Looking through films that contain tellurium for the right ionisation energy

We have 14 films that contain tellurium and want one whose ionisation energy is 5.36 eV, give or take 0.04 eV. The ionisation energy is calculated with CP2K at the LDA level, one crystal at a time.

The table below lists the band gap of each candidate, taken from earlier calculations.

```
candidate,crystal structure,film,band gap (eV)
GeSnTe2(11-20),–,"8 Å, Sn at the surface",0.23
Hg2TeS(11-20),R3m,6.6 Å,0.81
ZnCdTe2(11-20),P3m1,8.8 Å,1.92
Ge3Pb2Te5(11-20),–,"10 Å, Pb at the surface",0.23
Zn2TeSe(11-20),P3m1,4.1 Å,2.88
Cd2HgTe2Se(11-20),P3m1,9.0 Å,1.13
Sc2GeTe4(100),I-4m2,5.8 Å,0.63
GeSnTeSe(11-20),R3m,4.2 Å,0.78
Ge2TeS(010),Cm,8.0 Å,0.78
CdGeTe2(11-20),–,"8 Å, Cd at the surface",0.59
SnPbTeSe(11-20),R3m,8.8 Å,0.70
Sc2GeTe3Se(100),Imm2,8.6 Å,0.31
ZnTe(110),zinc blende,8.6 Å,1.99
Cd2TeSe(11-20),R3m,6.7 Å,1.43
```

Among films that contain tellurium, a larger band gap has mostly gone with a higher ionisation energy in earlier results, and this helps us decide what to try next.

The first candidate is CdGeTe2(11-20). Its ionisation energy comes out as 5.14 eV. That is too low, so we pick a crystal with a larger band gap: Cd2HgTe2Se(11-20), whose band gap is 1.13 eV. It gives 5.35 eV. This lies within the tolerance, so we have found our crystal after two runs.